### Dependence of the lattice parameter a of CaC2 (I4/mmm) on the pressure

The aim is to find the pressure at which the lattice parameter a of CaC2 (I4/mmm) reaches 3.706 Å, within 0.020 Å. Calculations with SCAN in GPAW 26.7.0 are used to answer this. Calculations are available only at the settings 0, 5, 10 and 15 GPa.

A first calculation at 0 GPa gives a value of 3.859 Å.

At this stage the value was too high. It is known that pressure usually shortens the lattice parameters. The search therefore turned to 5 GPa, and the result was 3.750 Å.

The last step went in the right direction but not far enough, so the next run is made further on, at 15 GPa. It gives 3.606 Å.

A straight line through the last two runs reaches the target at about 8.1 GPa. The nearest available setting is 10 GPa, which gives 3.670 Å.

No setting satisfies the tolerance in this case. The results for 5 GPa and 10 GPa, which are neighbours among the available settings, bracket the target of 3.706 Å without either coming close enough. The best of them is 10 GPa, with 3.670 Å. On a straight line between the two results, the target corresponds to about 7.8 GPa.